Finding the share of S replaced by Te that gives Mg2HgSeS2 (P3m1) a chosen mean nearest-neighbour distance

Which share of S replaced by Te gives Mg2HgSeS2 (P3m1) a mean nearest-neighbour distance of 2.4978 Å, within 0.0050 Å? We find out by calculation with PBEsol in VASP. Runs are available only at 0, 12.5, 50, 87.5 and 100 %.

The starting point is 87.5 %. There the value is 2.6487 Å.

The value lies above the target. One point does not fix the direction. So we try 100 % next, which gives 2.6890 Å.

By a linear estimate, the target lies at about 41 %. The nearest setting available is 50 %, which yields 2.5670 Å.

Fitting a straight line to the last two runs gives about 22 %. So the next run is at 12.5 %. It gives 2.5095 Å.

A linear estimate from the last two runs points to about 5 %. The closest setting we can use is 0 %. The result there is 2.4963 Å.

This meets the target within the tolerance. The search took five runs.